The aim is to find the pressure at which the volume per atom of NiSi2 (fluorite) reaches 12.44 Å³, within 0.06 Å³. This is determined from PBE calculations in SIESTA. No runs can be made at settings other than 0, 4, 8, 12 and 16 GPa.

The first run, at 8 GPa, gives 12.92 Å³. The next run uses 12 GPa and gives 12.65 Å³. It was chosen because the value so far is too high and pressure lowers the volume per atom. A linear estimate based on the last two runs gives roughly 15.1 GPa. The next run uses 16 GPa, nearest to that, and yields 12.40 Å³. This is within the tolerance, and the search ends here.